Suppose we need the lattice parameter c of BiBr3 (P-31m) to be 6.374 Å, within 0.010 Å. Calculations with PET-OMat-S+D3(BJ) in UPET tell us which share of Br replaced by Te achieves this. Calculations are available only at the following settings: 0, 5.56, 8.33 and 16.67 %.

A first calculation at 0 % yields 6.448 Å. Starting at the limit of the range, the first run gave too high a value. The remaining settings all lie on one side of it. Of these, 8.33 % comes next. Its run gives 6.314 Å.

From a linear estimate based on the last two runs, the target should be reached near 4.6 %. The closest setting we can use is 5.56 %, and it yields 6.372 Å. This is close enough to 6.374 Å to end the search, which took three runs in total.

The following table gathers the runs described in this section, arranged in the order in which they were performed.

| share replaced (%) | c (Å) |
|---|---|
| 0 | 6.448 |
| 8.33 | 6.314 |
| 5.56 | 6.372 |